# Locating a given band gap among crystals of space group Cm that contain nitrogen

The aim is to identify, among 13 crystals of space group Cm that contain nitrogen, a crystal whose band gap is 1.1 eV to within 0.1 eV. Candidates are calculated one after another with RPBE using SIESTA. All calculations start from structures previously relaxed with PBE.

For every candidate, the mean atomic mass is available in advance, as shown here.

```
candidate     mean atomic mass (u)
Al4Ga4As5PN2                    51
HfSiGeN4                        48
YSc4Al2InN8                     34
Zr2Hf4C3N3                      81
YAl2InAs4N8                     42
Al2Ga2P3N                       38
Cr2WMoN4                        55
SiGeN2O                         29
B8PN7                           13
Ga2B2PN3                        29
Al2B2PN3                        19
Al2Ga2As3N                      54
Al2Ga2As2PN                     49
```

Among crystals of space group Cm that contain nitrogen, a higher mean atomic mass has mostly gone with a smaller band gap in earlier results, and the search uses this as a guide. Al2Ga2As3N is taken first. Its band gap comes out as 0.5 eV. Since the result is below target, YAl2InAs4N8 is chosen for its lower mean atomic mass of 42 u. It gives 0.0 eV. Contrary to the tendency assumed, YAl2InAs4N8 gives a result further from the target. Other factors besides the mean atomic mass evidently play a part. Since the result is below target, SiGeN2O is chosen for its lower mean atomic mass of 29 u. It gives 3.8 eV. On a straight line through the last two points, the target corresponds to a mean atomic mass of approximately 38 u. The nearest remaining crystal, Al2Ga2P3N (38 u), gives 1.1 eV. This value lies within the tolerance, which identifies the crystal sought. The search stops after four runs.